In this exercise we ask at which biaxial strain in the (0001) plane the in-plane stress of TaNbN2 (P-6) reaches 9.351 GPa, within 2.000 GPa. We answer it with PBEsol calculations in GPAW. The available settings are limited to -3, -1.5, +1.5 and +3 %.

As a starting point we take +3 %, which gives 18.486 GPa. The current value is too high, and more stretching needs more tensile stress. Both together point to +1.5 % as the next setting. Running it gives 9.691 GPa. That is within the tolerance of the target, so no further runs are needed.